The aim is to establish, by PET-OMat-S calculations in UPET 0.3.1, the strain along [001] under uniaxial stress at which the minimum optical phonon frequency of AlCu3 (P4/mmm) equals 146.7 cm⁻¹ to within 0.5 cm⁻¹. For this study, calculations are possible at -4.5, -3, -1.5 and 0 % and at no other setting.

We began at -3 %, which gives 143.9 cm⁻¹.

The value is below the target. With only one point the direction is unknown, so we tried -1.5 %, which gives 146.7 cm⁻¹. The value falls within tolerance, which concludes the search after two runs.